For GeBiSbTe4 (single layer), the strain along the line at right angles to a shortest lattice vector under uniaxial stress is to be found at which the film height equals 10.962 Å to within 0.008 Å. The question is answered by calculations with PET-MAD-S 1.6, using UPET. No settings other than 0, +1, +2 and +4 % were considered in the calculations.

The search is started at +2 %, where 10.889 Å is obtained.

The value is too low. Since one run does not show which way to go, a second run is made at 0 %. It gives 10.965 Å. The deviation from the target is within the tolerance. The search was therefore closed.